This entry looks for a minimum direct gap of 2.376 eV, to within 0.090 eV, among 14 crystals that contain arsenic, calculating one candidate at a time with vdW-DF-C09 in SIESTA. Volumes per atom for each candidate, from earlier calculations:

```
candidate,structure,volume per atom (Å³)
Li3As,Fm-3m,14.47
Ca3SbAs,Pm-3m,31.71
GaBAs2,R3m,18.44
AlGa3As2P2,Cm,22.01
Sr3SbAs,Pm-3m,38.14
Al4SbAs3,Amm2,24.81
Ga6SbAsP4,C222,22.43
GaIn2AsP2,I-4m2,24.97
Ge2As2Te4S,R3m,26.82
Ga5As2P3,R3m,21.70
GaInAsP,Pmm2,24.63
Al3AsPN,Imm2,17.47
Li6NbAsO8,P2,9.06
AlIn3As4,P-43m,27.30
```

Guiding the choice: in earlier results for crystals that contain arsenic, those with a larger volume per atom mostly had a smaller minimum direct gap. First candidate: Al4SbAs3, with a minimum direct gap of 0.833 eV. Too low. Next is Li6NbAsO8, which has a smaller volume per atom (9.06 Å³), giving 3.016 eV. The two most recent results, joined by a straight line, point to a volume per atom of roughly 13.68 Å³. Li3As, with 14.47 Å³, is the nearest remaining candidate, and its calculation gave 2.317 eV. Found it. This crystal meets the tolerance after three runs.